## Setting the ionisation energy of ThSO (P4/nmm) through the thickness of a film with (100) faces

Using r2SCAN in the unnamed code, I looked for the thickness of a film with (100) faces that brings the ionisation energy of ThSO (P4/nmm) to 5.18 eV, to within 0.03 eV. I should say that runs are possible at 3.9, 5.9, 7.9 and 9.8 Å and at nothing in between.

The first run, at 3.9 Å, gave 6.79 eV. The first run was at one end of the available settings, and its result came out too high. That leaves only the settings on one side, so the next run used 7.9 Å, which gives 5.18 eV. That meets the target within the tolerance, so there was no need to go further. In all, the search used two runs.